**WMo2 (Fmmm): finding the strain along [001] under uniaxial stress that gives the wanted volume per atom**

Which strain along [001] under uniaxial stress brings the volume per atom of WMo2 (Fmmm) to 15.426 Å³, give or take 0.010 Å³? The calculations below, done with PBEsol in VASP, settle it. Runs were only possible at -2, -1, 0, +1 and +2 %, so the answer is limited to those points.

The first run, at 0 %, gives 15.481 Å³. Here the physics helps: stretching a crystal usually gives it more volume. With the current value too high, the search moves to −1 %, giving 15.425 Å³. That is within tolerance of the target, so the search stops here. By interpolation between the runs, the setting for exactly 15.426 Å³ is near −0.98 %.